For SrZn2SbAs (P3m1), the aim is a lattice parameter a of 4.2646 Å, within 0.0040 Å, and the quantity to be varied is the share of As replaced by P. The calculations were carried out at the PBEsol level in VASP 6.6.1. Calculations are, however, available only at 0, 33.3, 66.7 and 100 %, so the answer must be drawn from these settings alone.

The calculation at 33.3 % returns 4.3121 Å. The value exceeds the target. Since one run alone does not reveal the direction of change, a further calculation is performed at 0 %, yielding 4.3366 Å. A linear estimate from the last two points places the target near 98 %, so the next run is at 100 %, the closest setting available. It gives 4.2647 Å. As this is within the tolerance of the target, the search is complete, having required three runs in all.

A complete record of the runs, in the order made, is given in the table below.

```
share replaced (%),a (Å)
33.3,4.3121
0,4.3366
100,4.2647
```